# Finding a crystal with a set transverse speed of sound among crystals that contain gallium

The search covers 8 crystals that contain gallium. Target: a transverse speed of sound of 1.995 km/s, within 0.020 km/s. Each candidate is calculated in turn, with PET-MAD-S 1.6 in UPET. Each candidate's mean atomic mass is listed below. No calculation is needed for it.

```json
[
  {"candidate": "Al3GaF12", "structure": "Im-3m", "mean atomic mass (u)": 23.7},
  {"candidate": "Al5GaSb6", "structure": "P31m", "mean atomic mass (u)": 77.9},
  {"candidate": "GaAs", "structure": "wurtzite", "mean atomic mass (u)": 72.3},
  {"candidate": "Nb6AlGa", "structure": "P-4m2", "mean atomic mass (u)": 81.8},
  {"candidate": "GaInS3", "structure": "P6_3/mmc", "mean atomic mass (u)": 56.1},
  {"candidate": "AlGaIn2P4", "structure": "Pm", "mean atomic mass (u)": 56.3},
  {"candidate": "GaCuTe2", "structure": "P4/mmm", "mean atomic mass (u)": 97.1},
  {"candidate": "Ga2In2SbAsP2", "structure": "P1", "mean atomic mass (u)": 78.5}
]
```

Among crystals that contain gallium, a higher mean atomic mass mostly goes with a lower transverse speed of sound. Earlier results show this. The choice of candidate follows it. The first candidate is Al5GaSb6. Its transverse speed of sound comes out at 2.514 km/s. The result exceeds the target. So the search moves to a higher mean atomic mass, picking GaCuTe2 (97.1 u). The result is 1.991 km/s. This crystal fits the requirement. No further candidates are needed.